At which pressure does the effective hole mass of KScHf2O6 (Amm2) come to 1.73 mₑ, give or take 0.02 mₑ? We answer this with GLLB-SC runs in GPAW 26.7.0. Before these calculations, all structures had been relaxed with r2SCAN. The available settings are limited to 0, 2.5, 5 and 10 GPa, and the answer must be sought among these.

Run 1 at 0 GPa gives 2.11 mₑ. Since the first run already used an extreme setting and its value was too high, the search can only move one way. 2.5 GPa is next and gives 2.07 mₑ. Still not there, though the direction is right. At 10 GPa we get 1.74 mₑ. That matches 1.73 mₑ within the tolerance. Search finished.